For Mg2TiSiO6 (R3), the strain along [0001] under uniaxial stress that brings the minimum optical phonon frequency to 212.55 cm⁻¹ within 0.70 cm⁻¹ was sought through calculations with MACE-MPA-0 in MACE 0.3.16. No settings other than 0, +1, +2 and +3 % can be used in the calculations.

A first run was made at 0 % and gave 218.05 cm⁻¹. Since the first run, at the outermost setting, gave too high a value, only one direction was left open. Accordingly, +1 % was examined next, and 212.77 cm⁻¹ was obtained. The target of 212.55 cm⁻¹ was thus met within the tolerance, and no further runs were made.